The question is which pressure gives LiCl (rock salt) an effective hole mass of 1.14 mₑ, to within 0.01 mₑ. I answered it with revPBE+D3(BJ) calculations in CP2K 2026.2. Runs are only available at 1.5, 3, 4.5 and 6 GPa.

I started at 1.5 GPa and got 1.25 mₑ. The value from the first run, at the edge of the available settings, is too high. That leaves one direction only, and 4.5 GPa gives 1.18 mₑ. A linear estimate from the last two runs points to about 6.2 GPa, so I ran the nearest setting, 6 GPa: 1.14 mₑ. That meets the target of 1.14 mₑ within the tolerance, so no further runs are needed.